Pressure as a control on the minimum direct gap of GeSnO2 (Cmc2_1)

The study seeks the pressure at which GeSnO2 (Cmc2_1) has a minimum direct gap of 2.74 eV, within 0.02 eV. We run HSE06@PBE in GPAW to find it. The structures come from a prior relaxation with rev-vdW-DF2. Runs are available at 0, 1, 2 and 4 GPa and at no other setting.

Our first run uses 0 GPa and returns 2.91 eV. The opening run at the edge of the range returns a value above the target. That leaves settings on one side only, and 2 GPa comes next, with a result of 2.75 eV. With this the search reaches 2.74 eV within the tolerance and stops.